The aim is to find the isotropic strain that brings the pressure of Li2Se (antifluorite) to 0.6 GPa within 0.2 GPa. We calculate this with PBE in the unnamed code. We compute this quantity only at -3, -2, -1.5, -1, -0.5, +0.5, +1.5 and +2 %.

We start at −3 % and obtain 3.7 GPa. Because compressing the lattice raises the pressure and the present value is too high, we choose −0.5 % as the next setting. It gives 0.5 GPa. The result meets the tolerance, and no further runs are needed. Between the runs, an interpolation gives exactly 0.6 GPa at roughly −0.578 %.